### Searching crystals that contain tungsten for a target minimum direct gap

The aim is to find, among 10 crystals that contain tungsten, one with a minimum direct gap of 1.33 eV to within 0.04 eV. Each candidate was calculated in turn with HSE06 in VASP 6.6.1. All structures were relaxed with PBE+D3(BJ) before these calculations. For all candidates the mean atomic mass is already available:

```
candidate   structure  mean atomic mass (u)
W2TeSe3        Pmn2_1                   122
W2Mo2Se5S3       P3m1                    88
W3MoSe4S4       P-6m2                    91
WMoS4              Cm                    68
W3MoSe2S6          Cm                    83
W3MoS8           Pmm2                    75
CrWSe2S2         P3m1                    76
CrWO6              Pm                    41
WMoS4           P-6m2                    68
WMoSe4          P-6m2                    99
```

Going by earlier results for crystals that contain tungsten, candidates with a higher mean atomic mass should mostly have a smaller minimum direct gap, so the choice is made on that basis. Starting with CrWO6, we obtain 3.82 eV. Above the target, hence a higher mean atomic mass: WMoSe4, with 99 u, gives 1.81 eV. A straight line through the last two results puts the target at a mean atomic mass of about 113 u. Of those left, W2TeSe3 comes nearest (122 u), and it gives 1.30 eV. So this is the one, and the search is complete after three runs.